Which of 9 films with (100) faces has an ionisation energy of 6.376 eV, within 0.100 eV? The ionisation energy is calculated for one candidate at a time with PBEsol in VASP.

The mean nearest-neighbour distance of each candidate has been calculated before. The table that follows reports these results.

```
candidate           crystal structure                     film  mean nearest-neighbour distance (Å)
Al2Ga2AsP2Cl3(100)                  –  10 Å, As at the surface                                2.359
MgHg4S5(100)                    I-4m2                    8.3 Å                                2.459
TiGeO4(100)                     I-4m2                    5.6 Å                                1.825
Sc3AlN4(100)                   I4/mmm                    4.4 Å                                2.050
In2PN(100)                          –    8 Å, P at the surface                                2.214
Ta2O5(100)                       Pmmn                    3.8 Å                                1.884
NbNO(100)                      I4_1md                    7.8 Å                                1.914
YScInN3(100)                     C2/m                   14.7 Å                                2.198
Tl2FeGeTe4(100)                 I-42m                   12.3 Å                                2.789
```

Among films with (100) faces, a larger mean nearest-neighbour distance has in earlier results mostly gone together with a lower ionisation energy. The search draws on this tendency. Starting with In2PN(100), we obtain 5.285 eV. The result falls short of the target. We therefore turn to NbNO(100), whose mean nearest-neighbour distance of 1.914 Å is smaller. Its value is 6.410 eV. The result falls within the tolerance around the target. This crystal is therefore the one looked for, found after two runs.